Calculations with PBE in VASP 6.6.1 serve to determine the biaxial strain in the (100) plane at which Si3Ge (P-4m2) reaches a density of 3.004 g/cm³, within 0.010 g/cm³. The accessible settings are limited to -3, -1.5, 0, +1.5 and +3 %, and no intermediate values can be run.

The first run, at +3 %, gives 2.937 g/cm³.

Because stretching a crystal usually lowers its density, a value that is too low indicates which side to search next. The choice is +1.5 %, giving 3.009 g/cm³.

Here the result falls within the tolerance, which concludes the search.